The biaxial strain in the (001) plane is varied until the calculated volume per atom of Si4GeC3 (Pm) comes within 0.04 Å³ of 12.17 Å³. All runs use PET-MAD-S 1.6 in UPET. The admissible settings for a run are limited to -2, -1, 0, +1 and +2 %.

The initial run is made at 0 % and gives 12.46 Å³.

At this stage the result was too high. It is known that stretching a crystal usually gives it more volume. Accordingly, the search moved to -2 %, where the calculated value was 12.10 Å³.

Since the target falls between the values at -2 % and 0 %, a run is made at -1 %, which lies between these settings. It yields 12.28 Å³.

No available setting met the tolerance. The target of 12.17 Å³ lies between the results for the neighbouring settings -2 % and -1 %, but neither falls within the tolerance. The closer of the two is -2 %, with 12.10 Å³. Linear interpolation between the two results places the target at about -1.6 %.

The following table gives all runs in order of execution.

```
strain (%),volume per atom (Å³)
0,12.46
-2,12.10
-1,12.28
```